## Matching a target maximum gap near the Fermi level within tin-doped crystals

The search covers 15 tin-doped crystals. The goal is a maximum gap near the Fermi level of 0.48 eV within 0.07 eV, calculated for each candidate in turn with PBE in VASP 6.6.1.

The following table shows, for each candidate, the distance to the site's neighbours that earlier calculations report.

```
candidate   crystal structure                                                               defect  mean distance to neighbours (Å)
Ba2TaBiO6                 R-3                                           Sn-doped, cell of 40 atoms                            2.294
LaSc2AlO6                  R3                                           Sn-doped, cell of 40 atoms                            2.269
Sc2GaN3                 P-3m1                                           Sn-doped, cell of 24 atoms                            2.215
ZnIn2Te4                  I-4  Sn-doped, −1.6% biaxial strain in the (001) plane, cell of 35 atoms                            2.925
Sc3In2N5                 C2/m                                           Sn-doped, cell of 30 atoms                            2.270
Si5GeN8                  R-3m                                           Sn-doped, cell of 28 atoms                            2.081
CsAlO2                  Fd-3m                                           Sn-doped, cell of 32 atoms                            2.063
AlInAsP                  P3m1                                           Sn-doped, cell of 36 atoms                            2.685
AlInP2                     Cm                                           Sn-doped, cell of 32 atoms                            2.588
ScGaN2                   R-3m                                           Sn-doped, cell of 28 atoms                            2.207
AlGa2As3                 Imm2                                           Sn-doped, cell of 30 atoms                            2.680
AlBi3O6                    R3                                           Sn-doped, cell of 30 atoms                            2.129
Al3GaB2P6                  Cm                                           Sn-doped, cell of 36 atoms                            2.482
Al3GaSb2P2              P-4m2                                           Sn-doped, cell of 32 atoms                            2.632
Si3Ge9N16                  P1                                           Sn-doped, cell of 28 atoms                            2.016
```

The choice follows a trend from earlier results for tin-doped crystals. Where the distance to the site's neighbours is larger, the maximum gap near the Fermi level is mostly smaller.

You start with Sn-doped LaSc2AlO6, which gives 2.22 eV.

Since the value exceeds the target, Sn-doped ZnIn2Te4 comes next, with a larger distance to the site's neighbours of 2.925 Å. It gives 0.52 eV.

That matches the target of 0.48 eV, and the search ends after two runs.